### Setting the volume per atom of InNi2Ag (P-6m2) through the choice of share of Ag replaced by Cu

The aim is the share of Ag replaced by Cu that brings the volume per atom of InNi2Ag (P-6m2) to 15.636 Å³, within 0.040 Å³. Calculations with r2SCAN in VASP answer this. The accessible settings are limited to 0, 33.3, 66.7 and 100 %.

The first run, at 0 %, gives 16.158 Å³. The first run, at the limit of the available settings, gave too high a value. Only the settings on one side are left, and 33.3 % is tried next: 15.753 Å³. Continuing in the same direction to 66.7 % gives 15.550 Å³, as the last step was not large enough. The target of 15.636 Å³ falls between the results for 33.3 % and 66.7 %, two adjacent settings, and no available setting reaches it within tolerance. The closest run is 66.7 %, giving 15.550 Å³. Straight-line interpolation puts the target at roughly 53 %.